Adjustment of biaxial strain in the (0001) plane to a target strain normal to the plane in GaInSb2 (R3m)

The target is a strain normal to the plane of 0.727 % for GaInSb2 (R3m), with a tolerance of 0.080 %. The biaxial strain in the (0001) plane is varied between runs, each calculated with r2SCAN in VASP 6.6.1. At settings other than -1.5, -0.75, +0.75 and +1.5 %, no runs could be done.

The first run, at +1.5 %, gives -0.807 %. It is known that a crystal that is stretched in a plane usually gets thinner across it. With the current value too low, the search therefore moves to -0.75 %, where the result is 0.372 %. A linear estimate from the last two results places the target near -1.43 %. The run is made at -1.5 %, the closest available setting, and yields 0.763 %. With 0.763 % at -1.5 %, the target of 0.727 % is met.